The question for SiO2 (rutile) is at which pressure its minimum optical phonon frequency reaches 213.29 cm⁻¹, within 0.50 cm⁻¹. I am answering it with PBEsol calculations in VASP. Runs are possible only at 0, 2.5, 5 and 7.5 GPa, so the answer has to come from these settings.

My first calculation was at 5 GPa. The result is 210.06 cm⁻¹.

The result lies below the target. To find out which way to go, I added a run at 7.5 GPa, with a result of 206.71 cm⁻¹.

The linear estimate from the last two runs is about 2.6 GPa. At 2.5 GPa, the nearest setting I can use, the result is 213.37 cm⁻¹.

With that, the target of 213.29 cm⁻¹ is met within the tolerance, after three runs in total.

For reference, here are the runs from this report in the order in which I carried them out.

```
pressure (GPa)  min. optical phonon at Γ (cm⁻¹)
5                                        210.06
7.5                                      206.71
2.5                                      213.37
```